**A worked example: the band gap of AlGa2InO6 (Cm) as a function of the biaxial strain in the (001) plane**

Here we want to know what biaxial strain in the (001) plane brings the band gap of AlGa2InO6 (Cm) to 1.76 eV, within a tolerance of 0.02 eV. Each step is a calculation with PBE using SIESTA. In this tutorial, the only settings we can run are -1.6, -0.8, 0, +0.8 and +1.6 %.

To begin, a run at 0 % yields 1.97 eV. Too high so far. One run is not enough to tell the direction, so the next calculation is at -0.8 %, giving 2.02 eV. The last step went the wrong way, so the next run is on the other side, at +0.8 %. It gives 1.88 eV. Next, we draw a straight line through the last two points. It meets the target near +2.17 %, so we run at +1.6 %, the closest setting, and get 1.76 eV. That is within the tolerance of the target, so the search is finished.